The net spin moment per atom of 13 sheets that contain chlorine is calculated one by one with PBE in GPAW 26.7.0 until one comes within 0.04 μB of 0.72 μB.

For each candidate, the mean nearest-neighbour distance is already known from earlier calculations and is given below.

```
candidate   mean nearest-neighbour distance (Å)
MnZnPCl                                  2.3795
ZnCuPCl                                  2.3103
MnCl2                                    2.5540
MgCuCl4                                  2.4190
Cr2I2Br3Cl                               2.5194
V2BrClO2                                 2.1297
CrPCl                                    2.3699
TiCl3                                    2.4274
NiCl2                                    2.4025
ZnNiPCl                                  2.2779
Co2I3Cl                                  2.6330
Cr2Br3Cl3                                2.4226
CoCl2                                    2.4417
```

Earlier results for sheets that contain chlorine show that those with a larger mean nearest-neighbour distance mostly have a larger net spin moment per atom. This guides the choice of the next candidate.

MgCuCl4 is calculated first. Its net spin moment per atom is 0.17 μB. The result lies below the target. The next candidate therefore has a larger mean nearest-neighbour distance: MnCl2, at 2.5540 Å, which gives 1.67 μB. A straight line through the last two results puts the target at a mean nearest-neighbour distance of about 2.4685 Å. Of the candidates left, CoCl2 comes nearest (2.4417 Å), and it gives 1.00 μB. With the value too high, a candidate with a smaller mean nearest-neighbour distance follows. Cr2Br3Cl3, whose mean nearest-neighbour distance is 2.4226 Å, gives 0.75 μB. This crystal is the one that was looked for, and the search ends after four runs.